The target was an effective hole mass of 4.642 mₑ, within 0.100 mₑ. The candidates were 11 crystals that contain aluminium. I calculated one at a time, with PBE in CP2K.

From earlier calculations, the candidates have the following band gaps.

```
candidate	band gap (eV)
VAlO4 (P-42_1m)	0.921
Al2B3Sb5 (C2)	0.745
ZnAl2GeN4 (Pm)	1.406
AlGa5N6 (Cm)	1.977
AlGa2In2P5 (R3m)	0.814
AlGaB2P4 (P-42m)	0.794
Li2AlInS4 (I-4)	2.787
ScAl3N4 (P-43m)	3.253
Al2In4AsP5 (Pm)	0.766
La2YAlO6 (P3m1)	2.631
ZrAlAg2BO6 (R3m)	0.961
```

Earlier results for crystals that contain aluminium show that those with a larger band gap mostly have a larger effective hole mass. I used that to pick the next candidate.

The first candidate was VAlO4. Its effective hole mass came out at 2.544 mₑ. That is too low, so I picked a crystal with a larger band gap: La2YAlO6, at 2.631 eV. It gave 4.692 mₑ. That matches 4.642 mₑ within the tolerance. This is the one. It took two runs.